The biaxial strain in the (11-20) plane that brings Zn3CdHgS5 (R3m) to a chosen volume per atom

This search looks for the biaxial strain in the (11-20) plane that gives Zn3CdHgS5 (R3m) a volume per atom of 21.180 Å³, within 0.020 Å³. Each run is a calculation with PBEsol in VASP. Runs were possible at a fixed set of values, namely -2.25, -1.5, -0.75 and 0 %.

We start at -2.25 %. The result is 21.021 Å³. The result is too low. Basic physics says that stretching a crystal usually gives it more volume. This makes -0.75 % the sensible next setting. It returns 21.318 Å³. By a linear estimate, the target lies near -1.45 %. The next run uses the closest setting, -1.5 %. It returns 21.167 Å³. The value falls within the tolerance. With three runs, the search is complete.